For VInP2Br2 (P-6m2) I wanted the biaxial strain in the (0001) plane at which the density reaches 4.677 g/cm³, within 0.008 g/cm³. I searched for it with PBE+D3(BJ) calculations in VASP 6.6.1. The settings are limited to -1, -0.5, 0, +0.5 and +1 %, so any run has to use one of them.

The first run, at 0 %, gave 4.702 g/cm³.

The value so far is too high. Since stretching a crystal usually lowers its density, I moved to +0.5 %, which gave 4.661 g/cm³. No setting met the tolerance. The target of 4.677 g/cm³ lies between the results for 0 % and +0.5 %, which are neighbouring settings, but neither result is close enough. The closer of the two is +0.5 %, at 4.661 g/cm³. A straight line between the two results reaches the target at about +0.30 %.